The task is to find, among 11 crystals of space group C2/m that contain sulfur, one with a Young's modulus within 0.6 GPa of 63.6 GPa. Each candidate requires a separate PBE+D3(BJ) calculation in the unnamed plane-wave code.

The formation energy of each candidate is known from earlier calculations and is listed below.

| candidate | formation energy (eV/atom) |
|---|---|
| HfSnSeS3 | −0.999 |
| Sb4Te3S3 | −0.191 |
| PtSnSe2S2 | −0.413 |
| ZrSeS | −1.511 |
| HfSeS | −1.507 |
| Sb2As2Te3S3 | −0.142 |
| Zr3Se4S2 | −1.454 |
| ZrHf2Te2S4 | −1.383 |
| ZrHf2S6 | −1.688 |
| P2S3 | −0.146 |
| ZrPtS4 | −0.987 |

In earlier results for crystals of space group C2/m that contain sulfur, the Young's modulus mostly falls as the formation energy rises: a higher formation energy goes with a lower Young's modulus. The candidates are chosen accordingly. Run 1: Sb4Te3S3, 50.5 GPa. The result falls short of the target. The next candidate has a lower formation energy: Zr3Se4S2 (−1.454 eV/atom), giving 64.1 GPa. With this result the crystal matches the target of 63.6 GPa within the tolerance, and the search stops.